The task is to find the biaxial strain in the (0001) plane at which B6O (R-3m) has a band gap of 1.909 eV, to within 0.004 eV. Each run uses PBEsol in VASP 6.6.1. Runs can only be done at -3, -2, -1 and 0 %. Nothing in between is available.

The first run, at 0 %, gives 1.820 eV. Run 1 was at an end of the available range. The value was too low. The search continues on the one remaining side. Setting -2 % gives 1.891 eV.

Not far enough yet, so the search moves on to -3 %, which gives 1.907 eV. That is close enough to the target of 1.909 eV, so the search stops here after three runs.